We seek, among 10 crystals of space group P-4m2, a crystal whose mean nearest-neighbour distance equals 2.656 Å to within 0.030 Å, calculating the mean nearest-neighbour distance of each candidate in turn with the unnamed code using r2SCAN+D3(BJ)-ATM. Listed below is the known mean atomic mass of each candidate crystal.

| candidate | mean atomic mass (u) |
|---|---|
| LaNbO4 | 49.3 |
| Hg2SeS | 128.1 |
| Hg2TeSe | 151.9 |
| ScNbO4 | 33.6 |
| In2SbP | 95.6 |
| TiSi3O8 | 21.7 |
| InCuTe2 | 108.4 |
| B2AsN | 27.6 |
| LuNbO4 | 55.3 |
| GaInP2 | 61.6 |

Earlier results for crystals of space group P-4m2 point to a common trend: where the mean atomic mass is higher, the mean nearest-neighbour distance is mostly larger as well. This relation guided the choice of candidates.

Beginning with ScNbO4, one obtains a mean nearest-neighbour distance of 2.005 Å. The value lies below the target, which points to a candidate whose mean atomic mass is higher. For InCuTe2, with 108.4 u, the result is 2.636 Å. The crystal thus satisfies the requirement, and the search concluded after two runs.